Which of 12 crystals that contain gallium has a volume per atom of 12.624 Å³, within 0.800 Å³? To answer this, we calculated the volume per atom of the candidates one at a time, with r2SCAN in VASP 6.6.1. For each candidate we already had the mean atomic mass, as shown in the following table.

| candidate | structure | mean atomic mass (u) |
|---|---|---|
| GaIn2Te2Se | Immm | 105.59 |
| Li2AlGaTe4 | Pc | 77.62 |
| GaIn3Sb2As2 | Cm | 100.94 |
| GaIn2Te2Se | P3m1 | 105.59 |
| GaBiO3 | Cm | 65.34 |
| GaIn2SbAs2 | Imm2 | 95.16 |
| Ga2BAsP2 | I-4m2 | 47.85 |
| AlGaO3 | Pnma | 28.94 |
| Al2Ga3InSb4As2 | C2 | 84.57 |
| Ga6As5N | P31m | 67.25 |
| Ga3Rh | Cu3Au type | 78.02 |
| LaLuGa2O6 | I-42m | 54.93 |

Among crystals that contain gallium, a higher mean atomic mass has generally gone together with a larger volume per atom in earlier results, so the search was steered accordingly. The search opened with LaLuGa2O6, which gave 11.263 Å³. The result was too low. We therefore chose a candidate with a higher mean atomic mass, GaBiO3 with 65.34 u, and obtained 13.071 Å³. With this result the sought crystal had been found, and no further candidates were examined.